Here the aim was a minimum direct gap of 0.68 eV, within 0.10 eV, among 11 crystals of four elements. Each candidate was calculated in turn at the mBJ level in VASP. Prior to these calculations, all structures were relaxed with PBE.

The mean atomic mass of each candidate is already known and listed below.

| candidate | structure | mean atomic mass (u) |
|---|---|---|
| Al2Ga3Sb2As3 | I-4m2 | 73 |
| Al2GaInN4 | I-42m | 37 |
| NaAg2SbS4 | I-42m | 61 |
| Al2GaInSe6 | R3 | 71 |
| Sc2GaIn2N5 | R3m | 46 |
| TiSiN2O | Cc | 24 |
| PbBiSbO6 | P312 | 70 |
| SrZr2PbO6 | P4/mmm | 57 |
| LaGa2BiO6 | P4/mmm | 58 |
| Sc2GeTe3S | Imm2 | 82 |
| ZrHf2GeO8 | Amm2 | 54 |

Earlier results for crystals of four elements show that those with a higher mean atomic mass mostly have a smaller minimum direct gap, and this trend guided the choice of candidates. Starting with TiSiN2O, we obtain a minimum direct gap of 3.02 eV. Next, SrZr2PbO6 was chosen for its higher mean atomic mass of 57 u, since the previous value was too high. It yields 4.08 eV. Against the expected trend, SrZr2PbO6 moved the result further from the target. Since the mean atomic mass does not account for everything, we continued. Being too high, the value calls for a higher mean atomic mass. For Sc2GeTe3S, with 82 u, the result is 0.75 eV. Since its value matches the target of 0.68 eV within the tolerance, this crystal is the one that was looked for.